Which of 9 crystals of space group P2_1/c has a minimum direct gap of 1.84 eV, within 0.10 eV? We calculate the minimum direct gap with LDA in GPAW 26.7.0, one candidate at a time. The geometry of each crystal was relaxed earlier, using PBE+D3(BJ).

Each candidate comes with a known mean atomic mass, listed here:

| candidate | mean atomic mass (u) |
|---|---|
| AsPS3 | 40.4 |
| As2O3 | 39.6 |
| SiS2 | 30.7 |
| LiAuI4 | 118.6 |
| P2Se3 | 59.8 |
| ZrS2 | 51.8 |
| HfSe2 | 112.1 |
| NaBH4O4 | 10.2 |
| AuTeI | 150.5 |

Earlier results for crystals of space group P2_1/c link the two properties the opposite way: a higher mean atomic mass mostly comes with a smaller minimum direct gap. This holds for crystals of space group P2_1/c, and we use it to guide the choice.

First candidate: As2O3. Its minimum direct gap is 3.28 eV.

Too high. The next candidate should have a higher mean atomic mass. We choose HfSe2, whose mean atomic mass is 112.1 u, and get 0.72 eV.

Too low. The next candidate should have a lower mean atomic mass. We choose ZrS2, whose mean atomic mass is 51.8 u, and get 0.91 eV.

That is too low. So next we pick a crystal with a lower mean atomic mass: AsPS3, at 40.4 u. It gives 1.88 eV.

The search is over after four runs: this crystal is the one we were looking for.